The goal is a crystal with a defect formation energy of 1.92 eV. A deviation of up to 0.30 eV is accepted. There are 9 germanium vacancies in crystals that contain germanium to choose from. We calculate them one by one with PBEsol in VASP. The following table lists the outward shift of the neighbours of the candidates. All values come from earlier calculations.

| candidate | crystal structure | defect | mean outward shift of neighbours (Å) |
|---|---|---|---|
| SiGeSn2 | R3m | Ge vacancy, cell of 27 atoms | -0.363 |
| SiGe3Sn2 | P3m1 | Ge vacancy (next to 1 Ge and 3 Sn), cell of 23 atoms | -0.357 |
| MoSiGe | I4mm | Ge vacancy, cell of 26 atoms | -0.022 |
| Ge2SiN4 | Cc | Ge vacancy (site 1 of 2), cell of 27 atoms | -0.018 |
| ZnGeP2 | I-42d | Ge vacancy, cell of 31 atoms | -0.218 |
| La2ZnPtGe2 | P-6m2 | Ge vacancy (next to 3 Pt), cell of 23 atoms | 0.019 |
| SiGe5N8 | I-4 | Ge vacancy (site 1 of 2), cell of 27 atoms | 0.032 |
| Mg2GeSnN4 | Pc | Ge vacancy, cell of 31 atoms | 0.236 |
| SiGe3 | P3m1 | Ge vacancy (site 5 of 6), cell of 31 atoms | -0.338 |

Earlier results for germanium vacancies in crystals that contain germanium show that those with a larger outward shift of the neighbours mostly have a higher defect formation energy. This guides the choice of candidate. For the Ge vacancy in ZnGeP2, the first candidate, the defect formation energy is 4.09 eV. The result is too high. We turn to a smaller outward shift of the neighbours and choose the Ge vacancy in SiGe3Sn2 (-0.357 Å). It yields 1.59 eV. From the last two results, a linear estimate gives an outward shift of the neighbours of about -0.339 Å. Among the remaining crystals, the Ge vacancy in SiGe3 is nearest, at -0.338 Å. The calculation gives 2.13 eV. The crystal matches the target within the tolerance. The search ends.